**Setting the uniaxial stress of Sr3ZrTi2O9 (P-3m1) by adjusting the strain along [0001] under uniaxial stress**

The question is at which strain along [0001] under uniaxial stress the uniaxial stress of Sr3ZrTi2O9 (P-3m1) reaches 5.49 GPa, within 0.70 GPa. I answered it with calculations using rigid-ion Morse in LAMMPS 22 Jul 2025. The available runs are at -3, -1.5, +1.5 and +3 %, and computing at any other setting was not possible.

I began at +3 % and got 7.40 GPa.

Given that more stretching needs more tensile stress and that the result is too high, +1.5 % is next. That run returned 3.77 GPa. In the end no available setting works. The target, 5.49 GPa, lies between the results of the neighbouring settings +1.5 % and +3 %, and both fall outside the tolerance. +1.5 % is closest, at 3.77 GPa, and a straight-line estimate between the two puts the target near +2.2 %.